Dependence of the volume per atom of ZrC (rock salt) on share of Zr replaced by Hf

For ZrC (rock salt), we seek the share of Zr replaced by Hf giving a volume per atom of 12.73 Å³, with a tolerance of 0.02 Å³, from PBEsol calculations carried out in VASP 6.6.1. Calculations are available only at 0, 25, 50 and 75 %.

A first run at 50 % returns 12.47 Å³. The value is too low. One run cannot indicate the direction, so we add a second run at 75 %, which gives 12.34 Å³.

A straight line through the two most recent points meets the target near 0 %. The run at 0 %, the nearest possible setting, yields 12.74 Å³. This value falls within the tolerance, and no further runs are needed.